Among 14 crystals of space group R-3 that contain oxygen, one with a Young's modulus of 198.04 GPa, within 4.00 GPa, was sought. The Young's modulus was calculated for one candidate at a time with the unnamed code at the r2SCAN level. The mean nearest-neighbour distance of each candidate is known from earlier calculations and is listed below.

| candidate | mean nearest-neighbour distance (Å) |
|---|---|
| MgSiO3 | 1.810 |
| LiNbO3 | 1.936 |
| Li2TaNbO6 | 1.983 |
| Lu3AlO6 | 2.008 |
| Li2NbVO6 | 1.905 |
| GaInO3 | 1.983 |
| La2MnNiO6 | 2.020 |
| MgTiO3 | 1.900 |
| HfNiO3 | 2.032 |
| Lu3GaO6 | 2.057 |
| La2MnZnO6 | 2.018 |
| MgSnO3 | 2.038 |
| ZnSiO3 | 1.811 |
| MgGeO3 | 1.894 |

For crystals of space group R-3 that contain oxygen, it was found earlier that the Young's modulus is mostly lower where the mean nearest-neighbour distance is larger. This trend is used in selecting candidates.

The search was started with Li2NbVO6. Its Young's modulus was found to be 269.52 GPa. The value exceeds the target. Accordingly, La2MnNiO6, whose mean nearest-neighbour distance is larger at 2.020 Å, was calculated next and yielded 199.91 GPa. This crystal is therefore the one that was sought, and the search is ended.